The biaxial strain in the (001) plane needed for a chosen in-plane stress in GeO2 (rutile)

Target: an in-plane stress of 5.279 GPa for GeO2 (rutile), with a tolerance of 1.000 GPa. We vary the biaxial strain in the (001) plane and calculate each case with PET-OMAD-S in UPET. Any run has to use one of -3, -1.5, +1.5 and +3 %. Settings in between are not available.

We start at +3 % and get 8.666 GPa. So far the result is too high. The physics helps here: more stretching needs more tensile stress. Following that, we run +1.5 % and obtain 4.899 GPa. The result matches 5.279 GPa within the tolerance, which ends the search after two runs.